### Finding a target band gap among crystals that contain fluorine

Question: which of 10 crystals that contain fluorine has a band gap of 7.2 eV, within 0.3 eV? Band gap was calculated one candidate at a time with PW91 in GPAW. The structures had been relaxed with r2SCAN beforehand.

Known beforehand for each candidate is its mean atomic mass:

| candidate | structure | mean atomic mass (u) |
|---|---|---|
| KCdCO3F | P-6m2 | 32.9 |
| K2NiF6 | Fm-3m | 27.9 |
| BeF2 | P3_121 | 15.7 |
| KHgCO3F | P-6m2 | 45.5 |
| AlF3 | ReO3 type | 21.0 |
| K2SnF6 | Fm-3m | 34.5 |
| MgF2 | rutile | 20.8 |
| K2SiF6 | Fm-3m | 24.5 |
| TiF2 | fluorite | 28.6 |
| Al2Cl3F3 | Fmmm | 27.2 |

Previous results for crystals that contain fluorine say that a higher mean atomic mass mostly means a smaller band gap, at least within this group. The search relies on that.

TiF2 first: 0.4 eV. Too low. Moving to a lower mean atomic mass, I ran MgF2 (mean atomic mass 20.8 u) and got 7.3 eV. This crystal meets the target within the tolerance. Total: two runs.